# Films that contain vanadium screened for density of states near the Fermi level

This section searches 11 films that contain vanadium for a density of states near the Fermi level of 0.871 states/eV per atom, within 0.030 states/eV per atom. Calculations are done individually with the unnamed plane-wave code, using PBEsol. Values of mean nearest-neighbour distance for each candidate, from earlier calculations, are listed below.

| candidate | crystal structure | film | mean nearest-neighbour distance (Å) |
|---|---|---|---|
| V2O3(0001) | R-3c | 9.5 Å | 1.87 |
| ZrVC2(10-10) | R-3m | 3.6 Å | 2.05 |
| TaV2MoC4(010) | C2/m | 7.5 Å | 2.05 |
| V2SbTeS(010) | P2_1/m | 9.9 Å | 2.42 |
| VRh8(110) | I4/mmm | 11.3 Å | 2.59 |
| HfVO4(010) | – | 13 Å, O at the surface | 1.92 |
| Nb2V2CN3(100) | Imm2 | 5.7 Å | 2.00 |
| VMnO4(100) | Cmmm | 12.6 Å | 1.82 |
| VCo2Sn(110) | Heusler | 8.4 Å | 2.38 |
| VNi2(100) | Immm | 3.7 Å | 2.34 |
| NbVC2(11-20) | P-6m2 | 8.8 Å | 2.03 |

The selection uses a trend from earlier results for films that contain vanadium: where the mean nearest-neighbour distance is larger, the density of states near the Fermi level is mostly higher. First run: HfVO4(010), with a density of states near the Fermi level of 0.508 states/eV per atom. The result falls short of the target. The next candidate has a larger mean nearest-neighbour distance: ZrVC2(10-10) (2.05 Å), which gives 0.398 states/eV per atom. The result for ZrVC2(10-10) moved away from the target, contrary to the rule of thumb, so the mean nearest-neighbour distance is not the only factor. The search continues. Since the value is below the target, VCo2Sn(110) is chosen next for its larger mean nearest-neighbour distance of 2.38 Å. It yields 0.865 states/eV per atom. With this result the target of 0.871 states/eV per atom is met. This is the crystal sought.